### Finding the biaxial strain in the (100) plane that gives TaPO5 (C2/c) a target density

We want to find the biaxial strain in the (100) plane at which TaPO5 (C2/c) has a density of 5.92 g/cm³, give or take 0.02 g/cm³. The runs use PBEsol in SIESTA 5.4.2. You can choose from -3.6, -2.4, -1.2 and 0 %. Other settings cannot be run.

At −2.4 %, the first calculation comes out at 5.77 g/cm³. The current result is too low. It is known that stretching a crystal usually lowers its density, so the search continues with −3.6 %. This gives 5.91 g/cm³. Since the value is within the tolerance, the workflow stops at this point.